**A screen of crystals of space group P3m1 by minimum optical phonon frequency**

Which of 9 crystals of space group P3m1 has a minimum optical phonon frequency of 104.85 cm⁻¹, within 2.00 cm⁻¹? The minimum optical phonon frequency was calculated for one candidate at a time with PBEsol in GPAW 26.7.0.

Values of the bulk modulus from earlier calculations are available for all candidates and are shown in the table.

\begin{tabular}{lr}
\hline
candidate & bulk modulus (GPa) \\
\hline
MgHgS2 & 58.5 \\
MgZnCdS3 & 64.7 \\
AlNiRh & 196.7 \\
ZnSnAsP & 62.2 \\
AlInAsP & 69.3 \\
Al3SbP2 & 72.1 \\
Hg4Se3S & 52.7 \\
Ga2CS & 96.5 \\
LiAlS2 & 43.4 \\
\hline
\end{tabular}

Among crystals of space group P3m1, a higher bulk modulus has in earlier results mostly gone together with a higher minimum optical phonon frequency, and the search makes use of this.

The search begins with AlInAsP, which gives 63.82 cm⁻¹. As the result falls short of the target, the search moves to a higher bulk modulus. The next candidate, Ga2CS (96.5 GPa), yields 96.87 cm⁻¹. The value lies below the target. AlNiRh, whose bulk modulus is higher at 196.7 GPa, is therefore calculated next and gives 104.28 cm⁻¹. Since the value is within the tolerance, this crystal is identified as the one sought, and no further candidates need to be examined.